The question is which of 8 crystals that contain silicon reaches a minimum direct gap of 1.81 eV, within 0.10 eV. Candidates are calculated one after another using LDA in GPAW 26.7.0.

Earlier calculations give the mean nearest-neighbour distance of every candidate:

| candidate | structure | mean nearest-neighbour distance (Å) |
|---|---|---|
| Si3GeO8 | Pmmm | 1.780 |
| TiPtSi | half-Heusler | 2.513 |
| Si3Ge3N8 | P-6 | 1.760 |
| BaAlSiH | P3m1 | 2.128 |
| Si3Ge | R-3m | 2.355 |
| SiC | wurtzite | 1.875 |
| TiSi3O8 | Pmmm | 1.783 |
| Si3As4 | P-43m | 2.387 |

Earlier results for crystals that contain silicon show that those with a larger mean nearest-neighbour distance mostly have a smaller minimum direct gap. This guides the choice. The first candidate is Si3As4. Its minimum direct gap comes out as 0.44 eV. Since the value is too low, BaAlSiH is tried next for its smaller mean nearest-neighbour distance of 2.128 Å. It gives 1.20 eV. A straight line through the last two results puts the target at a mean nearest-neighbour distance of about 1.920 Å. Of those left, SiC comes nearest (1.875 Å) and gives 3.90 eV. BaAlSiH gave the closest result, 1.20 eV. By the rule guiding the search and the results so far, the wanted crystal needs its mean nearest-neighbour distance between 1.875 Å and 2.128 Å. No untried candidate is in that window, so the search stops after three runs.